Target volume per atom for Si7Sn (Amm2): scan of biaxial strain in the (001) plane

The volume per atom of Si7Sn (Amm2) is to reach 21.202 Å³ within 0.050 Å³. The biaxial strain in the (001) plane needed is found by calculations with r2SCAN in VASP. Of all settings, only -2, -1, 0, +1 and +2 % can be used for runs.

The first run, at 0 %, gives 21.736 Å³.

Current value: too high. Because stretching a crystal usually gives it more volume, the search moves to -2 % and obtains 21.190 Å³.

The search is complete after two runs, as this result lies within tolerance.

The setting for exactly 21.202 Å³, interpolated between runs, is about -1.96 %.